Using PET-OMAD-S in UPET, I look for the strain along [0001] under uniaxial stress at which CaSnO3 (R-3) reaches a volume per atom of 13.392 Å³, within 0.006 Å³. The settings I can compute are limited to -0.5, 0, +0.5 and +1 %.

The first run, at 0 %, gives 13.313 Å³.

So far the result is too low. Because stretching a crystal usually gives it more volume, the next run used +0.5 %. It gives 13.355 Å³.

From a straight line through the last two points, the target lies at roughly +0.94 %. I use +1 % and get 13.392 Å³.

It matches the target of 13.392 Å³ within the tolerance. Search complete.

For reference, I give the full list of runs in the order in which they were carried out.

```json
[
  {"strain (%)": 0, "volume per atom (Å³)": 13.313},
  {"strain (%)": 0.5, "volume per atom (Å³)": 13.355},
  {"strain (%)": 1, "volume per atom (Å³)": 13.392}
]
```